Here I looked for the pressure that gives Y2InN3 (P-3m1) an electronic permittivity of 9.06, allowing a deviation of 0.01. All runs used PBEsol in VASP 6.6.1. One thing to be aware of is that the setting cannot be varied freely. Runs are possible at 0, 5, 10 and 15 GPa and at no other values.

The first run, at 0 GPa, gives 9.16. Starting at an extreme setting has a useful consequence here: the value was too high, so every remaining candidate lies on the same side. The next run used 5 GPa and returned 9.09. This is closer, but still short of the target. So I went on to 15 GPa, which gives 9.04. A straight line through the last two runs reaches the target at about 11.0 GPa. The nearest setting available is 10 GPa, which gives 9.06. That is within the tolerance, so the search stops here.